At which strain along [001] under uniaxial stress does the transverse strain of Mn2TeSe (P4/mmm) come to -0.504 %? The tolerance is 0.060 %. Runs are done with r2SCAN in VASP 6.6.1. Calculations can be done for -3, -1.5, +1.5 and +3 % and for no other settings.

Starting point: +3 %. Result: -0.640 %. A crystal that is stretched in one direction usually shrinks across it. The value so far is too low. So -1.5 % is tried next. It gives 0.347 %.

Since the target is between the values at -1.5 % and +3 %, the run goes to +1.5 %. It gives -0.320 %. +1.5 % and +3 % are adjacent settings. Their results bracket the target of -0.504 %. Neither lies within the tolerance. The nearer one is +3 %, giving -0.640 %. The target would be reached at about +2.4 % on a straight line between them.